# Selecting among crystals of three elements by band gap

Which of 15 crystals of three elements has a band gap of 2.44 eV, within 0.20 eV? To answer this, the band gap is calculated for one candidate at a time with HSE06 in the unnamed plane-wave code. All crystal structures were relaxed beforehand with PBEsol. Each candidate is listed below together with its mean atomic mass, which is already known.

```
candidate         structure  mean atomic mass (u)
Li3Ag5O4               C2/m                 52.01
Na2CO3                 C2/m                 17.66
Mn4Co3Pt             P4/mmm                 73.95
Ca2In2O5               C2/c                 43.31
FeRh2S4                C2/m                 55.70
PbTiO3     cubic perovskite                 60.61
YNiBi          half-Heusler                118.86
TaVO5                  I4mm                 44.56
GaAlSb2                 R3m                 85.06
CsGeI3     cubic perovskite                117.25
YTaO4                 P-4m2                 55.64
ZrTiO4               P2_1/c                 33.85
Si5GeN8                  Pm                 23.22
Mn2SiGe                P2_1                 52.65
CdMoF6                  R-3                 40.29
```

Previous work on crystals of three elements shows that a higher mean atomic mass usually goes with a smaller band gap. Within crystals of three elements, this serves as a guide when choosing which candidate to calculate. The search starts with Li3Ag5O4, which gives 1.93 eV. The value is too low. A crystal with a lower mean atomic mass is taken next, TaVO5 (44.56 u), and gives 1.37 eV. This goes against the rule of thumb: TaVO5 lies further from the target, showing that mean atomic mass is not the whole story. The search goes on. Since the result falls short of the target, Si5GeN8 is chosen next for its lower mean atomic mass of 23.22 u. Its value is 5.59 eV. The last two results, taken on a straight line, point to a mean atomic mass of about 39.15 u. Of those still untried, CdMoF6 (40.29 u) lies closest, and it gives 2.28 eV. This is the crystal sought, as its value is close enough to 2.44 eV.